The question is which of 13 hafnium-doped crystals that contain nitrogen has a change in volume per atom of 4.125 %, within 0.070 %. The change in volume per atom is calculated with PET-OMat-S in UPET, one candidate after the other.

The table lists the distance to the site's neighbours of each candidate from earlier calculations.

```
candidate	crystal structure	defect	mean distance to neighbours (Å)
TaNbVN3	R3	Hf-doped, cell of 24 atoms	2.22
Si5GeN8	I-4	Hf-doped, cell of 28 atoms	2.03
Ti2InN	P6_3/mmc	Hf-doped, cell of 32 atoms	2.19
Zr5TiN6	Pmmm	Hf-doped, cell of 24 atoms	2.23
TaNO	P2_1/c	Hf-doped, cell of 24 atoms	2.17
YScInN3	P3m1	Hf-doped, cell of 24 atoms	2.26
Zr3CN	R-3	Hf-doped, cell of 30 atoms	2.29
ScAlN2	P4/mmm	Hf-doped, +2% biaxial strain in the (001) plane, cell of 32 atoms	2.17
ZrNb2CN2	Immm	Hf-doped, cell of 30 atoms	2.25
InN	wurtzite	Hf-doped, cell of 36 atoms	2.08
ZrN	rock salt	Hf-doped, cell of 32 atoms	2.26
NbN	I4_1md	Hf-doped, cell of 36 atoms	2.27
ZrTiN2	Amm2	Hf-doped, cell of 24 atoms	2.24
```

The choice follows a trend seen in earlier results for hafnium-doped crystals that contain nitrogen. When the distance to the site's neighbours is larger, the change in volume per atom is mostly smaller.

The first candidate is Hf-doped TaNO. Its change in volume per atom comes out as 1.163 %. The result is below the target. Next is Hf-doped Si5GeN8, whose distance to the site's neighbours is smaller, at 2.03 Å. It gives 4.133 %. The search is complete. This is the crystal it was looking for.